This section determines the share of Sb replaced by As at which the density of AlIn2BSb4 (Pmm2) reaches 5.251 g/cm³, within 0.010 g/cm³, using MACE-MPA-0 calculations in MACE. Runs can be carried out at 0, 12.5, 62.5, 87.5 and 100 %, and at no other setting.

The first run, at 100 %, gives 4.920 g/cm³. The value from the first run, made at the end of the available range, is too low. The search accordingly moves to the settings that remain on one side, beginning with 87.5 %, which gives 5.002 g/cm³. A linear estimate from the last two results places the target near 50 %. The closest setting available, 62.5 %, yields 5.130 g/cm³. Because the previous step fell short, the setting is advanced to 12.5 %. The result is 5.245 g/cm³. This is within the tolerance, and the search ends after four runs.